Which of 11 crystals of space group C2 has a band gap of 5.6 eV, within 0.2 eV? We calculate the band gap for one candidate at a time, with LDA in CP2K 2026.2. These calculations start from structures that were already relaxed with PBEsol.

We already know the mean atomic mass of all candidates. Here it is.

| candidate | mean atomic mass (u) |
|---|---|
| SiC3O8 | 16.01 |
| YSc2In3N6 | 50.61 |
| SiGe3O8 | 31.16 |
| YScF6 | 30.98 |
| TiGe2O6 | 32.12 |
| Sc2Al2GaInN6 | 34.37 |
| Ni3Sb2PBr | 75.78 |
| Fe6CoNiB8 | 33.70 |
| Cu5Sn2Te7 | 103.45 |
| TiVSi2Ge2 | 50.04 |
| YSc2AlN4 | 32.73 |

Among crystals of space group C2, a higher mean atomic mass mostly goes with a smaller band gap, according to earlier results. The search uses this to pick the next candidate. For Fe6CoNiB8, the first candidate, the band gap is 0.0 eV. To bring the value up, we need a lower mean atomic mass. SiC3O8 has 16.01 u and gives 6.5 eV. That is too high. So the next crystal should have a higher mean atomic mass. We pick YScF6, with 30.98 u. It gives 5.6 eV. That is close enough to 5.6 eV. The search among the crystals ends here.